**CaCdCl4 (single layer): setting the mean nearest-neighbour distance through the choice of strain along the line at right angles to a shortest lattice vector under uniaxial stress**

I searched for the strain along the line at right angles to a shortest lattice vector under uniaxial stress that gives CaCdCl4 (single layer) a mean nearest-neighbour distance of 2.7088 Å, accepting a deviation of 0.0010 Å. All runs used PET-OMat-S with UPET. It should be said that the calculations are restricted to -3, -1.5, 0, +1.5 and +3 %.

At +1.5 %, the calculation gives 2.7038 Å. At this point the result is too low. It is known that stretching a crystal usually moves its atoms apart, so the search moves to +3 %. This gives 2.7083 Å. At +3 %, the result of 2.7083 Å meets the target of 2.7088 Å. This took two runs.